Finding the strain along [0001] under uniaxial stress that gives ZnS (P3m1) a target mean nearest-neighbour distance

The question is which strain along [0001] under uniaxial stress gives ZnS (P3m1) a mean nearest-neighbour distance of 2.3225 Å, within 0.0010 Å. Runs at several settings with Stillinger-Weber in LAMMPS 22 Jul 2025 answer it. For reference, the available settings are -3.6, -2.4, -1.2 and 0 %, and no others.

We begin at 0 %, which gives 2.3407 Å.

The current value is too high. From physics, stretching a crystal usually moves its atoms apart, so the search steps to −1.2 %. This gives 2.3326 Å.

A straight line through the last two runs reaches the target at about −2.7 %. The nearest available setting is −2.4 %, which gives 2.3231 Å.

That is close enough to the target of 2.3225 Å, and the search stops here.